## Screening crystals that contain arsenic by mean nearest-neighbour distance

Which of 15 crystals that contain arsenic has a mean nearest-neighbour distance of 2.737 Å, within 0.010 Å? The mean nearest-neighbour distance is calculated for one candidate at a time, with PBE in GPAW.

We already have the mean atomic mass for all candidates:

```json
[
  {"candidate": "Ga3AlAs4", "structure": "Amm2", "mean atomic mass (u)": 67.0},
  {"candidate": "CdAs", "structure": "Pbca", "mean atomic mass (u)": 93.7},
  {"candidate": "AlGa3AsP3", "structure": "Amm2", "mean atomic mass (u)": 50.5},
  {"candidate": "CaZnAsI", "structure": "Pmm2", "mean atomic mass (u)": 76.8},
  {"candidate": "BaZnPdAs2", "structure": "C2/m", "mean atomic mass (u)": 91.8},
  {"candidate": "Ga5SbAs4", "structure": "Cm", "mean atomic mass (u)": 77.0},
  {"candidate": "AlGa2As2P", "structure": "P1", "mean atomic mass (u)": 57.9},
  {"candidate": "CsCd4As3", "structure": "P4/mmm", "mean atomic mass (u)": 100.9},
  {"candidate": "Al2InAs3", "structure": "I-4m2", "mean atomic mass (u)": 65.6},
  {"candidate": "WAs2", "structure": "I4/mmm", "mean atomic mass (u)": 111.2},
  {"candidate": "B3SbAs2", "structure": "P3m1", "mean atomic mass (u)": 50.7},
  {"candidate": "AlIn4AsP4", "structure": "Cm", "mean atomic mass (u)": 68.5},
  {"candidate": "Al2GaSbAs2", "structure": "I-4m2", "mean atomic mass (u)": 65.9},
  {"candidate": "LiCdAs", "structure": "half-Heusler", "mean atomic mass (u)": 64.8},
  {"candidate": "Al2InAsP2", "structure": "I-4m2", "mean atomic mass (u)": 50.9}
]
```

For crystals that contain arsenic, earlier results help. When the mean atomic mass is higher, the mean nearest-neighbour distance is mostly larger as well. The choice follows this trend. For CaZnAsI, the first candidate, the calculation gives 2.683 Å. Too low. We move to a higher mean atomic mass and pick Ga5SbAs4 (77.0 u). The result is 2.513 Å. For Ga5SbAs4, the value went the wrong way. So mean atomic mass alone does not decide the result. We continue. Since the result lies below the target, the next candidate should have a higher mean atomic mass. This is CsCd4As3, with 100.9 u, and its calculation gives 2.905 Å. A straight line through the last two results puts the target at a mean atomic mass of about 90.7 u. Of those left, BaZnPdAs2 comes nearest, at 91.8 u. It gives 2.736 Å. That is close enough to 2.737 Å. The search ends after four runs.